This search runs through 12 crystals of two elements to find a volume per atom of 32.4 Å³, allowing 0.7 Å³. Calculations with RPBE+D4 in the unnamed plane-wave code are done for one crystal at a time.

The mean atomic mass of each candidate is already known and is listed below.

| candidate | structure | mean atomic mass (u) |
|---|---|---|
| ZnO | wurtzite | 40.7 |
| MgO2 | Pa-3 | 18.8 |
| SiC | zinc blende | 20.0 |
| MnO | rock salt | 35.5 |
| HfO2 | P4_2/nmc | 70.2 |
| GaN | rock salt | 41.9 |
| SnSb | rock salt | 120.2 |
| PbTe | CsCl type | 167.4 |
| HfO2 | fluorite | 70.2 |
| CdTe | rock salt | 120.0 |
| InAs | wurtzite | 94.9 |
| ScAs | rock salt | 59.9 |

Among crystals of two elements, a higher mean atomic mass has mostly gone with a larger volume per atom in earlier results. The choice of candidates follows this.

The first candidate is GaN. Its volume per atom comes out as 9.2 Å³. The value lies below the target. Next comes PbTe, which has a higher mean atomic mass, namely 167.4 u, and gives 32.5 Å³. The target was 32.4 Å³. This crystal meets it within the tolerance, so the search stops here.